# Adjusting the pressure to obtain a chosen density for Co3Ni4Pd8Pt (R3m)

In this section I look for the pressure that brings the density of Co3Ni4Pd8Pt (R3m) to 12.2 g/cm³, within 0.1 g/cm³, with calculations done in LAMMPS 22 Jul 2025 at the EAM level. Only the settings 0, 4, 8 and 16 GPa were available for the runs.

A first run was made at 0 GPa and gave 11.3 g/cm³.

It is known that pressure raises the density. As the current value was too low, this pointed towards 8 GPa, and that run returned 11.8 g/cm³.

Drawing a straight line through the last two results, the target would be reached at about 14.4 GPa. The closest setting available is 16 GPa, and it gives 12.2 g/cm³.

Since this result lies within the tolerance, the search was complete after three runs.